Using GPAW with PBE+D3(BJ), a series of runs for HfCl3 (P6_3/mcm) was made to locate the pressure that gives a density of 4.65 g/cm³ to within 0.02 g/cm³. Runs are restricted to 0, 0.5, 1, 1.5 and 2 GPa.

The first run, at 2 GPa, gives 5.09 g/cm³.
The value obtained so far is too high. Since pressure raises the density, the next run uses 1.5 GPa, which gives 5.00 g/cm³.
The linear estimate based on the last two runs is about -0.44 GPa. Running at the nearest available setting, 0 GPa, yields 4.65 g/cm³.
Since this is within the tolerance, no further runs are needed, and the search is complete after three runs.